The question was which of 10 crystals of space group C2/m that contain oxygen has an effective hole mass of 2.7 mₑ, within 0.1 mₑ. The effective hole mass had to be calculated with mBJ in VASP for one candidate at a time. For the structures themselves, I relied on an earlier relaxation with PBE.

As a starting point, here are the band gaps of the candidates from earlier calculations.

| candidate | band gap (eV) |
|---|---|
| LiCrO2 | 3.270 |
| Al2Ga2SnO8 | 4.460 |
| NaCrO2 | 3.607 |
| Bi4PIO4 | 1.011 |
| YGaO3 | 4.920 |
| HgSiO3 | 1.580 |
| SiGeSn2O8 | 2.689 |
| Al2O3 | 6.321 |
| LuScO3 | 5.119 |
| HfTi2SiO8 | 2.836 |

The search was guided by a trend seen in earlier results for crystals of space group C2/m that contain oxygen, namely that a larger band gap mostly comes with a larger effective hole mass.

For Al2O3, the first candidate, the result was 4.3 mₑ. This value is too high. A smaller band gap was called for, so I chose NaCrO2, at 3.607 eV, which gave 3.0 mₑ. Joining the last two results by a straight line suggests a band gap of about 2.981 eV. I took HfTi2SiO8 (2.836 eV), the nearest of those left, and obtained 2.7 mₑ. That result identifies the crystal I was looking for, and no further candidates were examined.